We want the isotropic strain at which the pressure of SnSe2 (CdI2 type) comes to 10.7 GPa, give or take 0.7 GPa, and we are finding it with PBE+D3(BJ) in the unnamed plane-wave code. Only -5.42, -3.35, -1.14, +5.02 and +5.32 % are open to us as settings for the runs.

At −1.14 %, the starting point, the result is 1.5 GPa.

Our current value is too low, and compressing the lattice raises the pressure. That tells us which side to search, so the next setting was −5.42 %, giving 10.2 GPa. This meets the target: −5.42 % gives 10.2 GPa, after two runs.